Exercise: at which pressure does the lattice parameter c of BaSrPb2S6 (I-42m) reach 11.46 Å, within 0.01 Å? Calculations with PBEsol in Quantum ESPRESSO answer this. Runs are possible only at 0, 1, 2 and 3 GPa.

The first run, at 1 GPa, gives 11.53 Å. The value is too high. We know that pressure usually shortens the lattice parameters, so 2 GPa is the setting to try, and it yields 11.46 Å. This matches 11.46 Å within the tolerance, which ends the search.